At which biaxial strain in the (100) plane does TiO2 (P4_2/mnm) reach a mean nearest-neighbour distance of 1.950 Å, within 0.003 Å? We answer this with r2SCAN calculations in the unnamed code. Only the settings -3, -1.5, 0, +1.5 and +3 % are available for runs.

A first run at -3 % returns 1.923 Å. Next comes 0 %, chosen because stretching a crystal usually moves its atoms apart and the value so far is too low. This run gives 1.948 Å. Since this falls within the tolerance, no further run is needed.